Goal: find the strain along [1-100] under uniaxial stress at which the mean nearest-neighbour distance of Al3AsP2 (P3m1) reaches 2.3924 Å, within 0.0004 Å. Calculations with PET-OMAD-S in UPET 0.3.1 answer this. Calculations are available at -1.5, -0.75, 0, +0.75 and +1.5 % and at no other settings.

First run at 0 % gives 2.3901 Å. Next run: +1.5 %, chosen because the value is too low and stretching a crystal usually moves its atoms apart. It gives 2.3923 Å. This is within the tolerance, so the search ends.